The question here is simple: which biaxial strain in the (111) plane gives Ta (bcc) a Fermi velocity of 6.257 ×10⁵ m/s, to within 0.007 ×10⁵ m/s? We answer it step by step with LDA calculations in GPAW 26.7.0. You cannot pick any setting you like, though. A run can be carried out at -0.5, 0, +0.5 and +1 % only.

We begin at 0 %, which gives 6.236 ×10⁵ m/s. The value is too low, but with only one run we do not yet know which direction to take. A second run at +0.5 % gives 6.185 ×10⁵ m/s. That was the wrong direction, so the next run is at -0.5 %, on the opposite side. The result is 6.257 ×10⁵ m/s. This is near enough to 6.257 ×10⁵ m/s, so we stop after three runs.